To find the shear strain between [110] and [001] giving CoSi2 (fluorite) a mean nearest-neighbour distance of 2.272 Å (tolerance 0.002 Å), a series of HSE03 calculations was carried out in the unnamed code. Results can only be obtained for 0, +2.25, +4.5 and +6.75 %.

The search begins at +6.75 %, which gives 2.269 Å. A value below the target from the first run, taken at an end of the range, leaves only one direction open. Next in that direction is +2.25 %, with a result of 2.286 Å. Since the target falls between the values at +2.25 % and +6.75 %, +4.5 % is tried next. It gives 2.277 Å. The search ends without a match. Settings +4.5 % and +6.75 % are neighbours whose results bracket 2.272 Å, yet both fall outside the tolerance. Of the two, +6.75 % comes closest at 2.269 Å. Linear interpolation puts the target at roughly +5.9 %.

The runs discussed, in the order in which they were done:

| strain (%) | mean nearest-neighbour distance (Å) |
|---|---|
| 6.75 | 2.269 |
| 2.25 | 2.286 |
| 4.5 | 2.277 |